## Finding the strain along [11-20] under uniaxial stress that gives WMoS4 (P-6m2) a chosen uniaxial stress

For WMoS4 (P-6m2), we search for the strain along [11-20] under uniaxial stress that gives a uniaxial stress of 3.97 GPa, within 0.50 GPa, using PBE+D3(BJ) as implemented in VASP. We compute this quantity only at -2, -1, +1 and +2 %.

A first calculation at +1 % gives 2.20 GPa.

The value so far is too low. Since more stretching needs more tensile stress, the next run uses +2 %, which gives 4.23 GPa.

This run satisfies the tolerance and completes the search.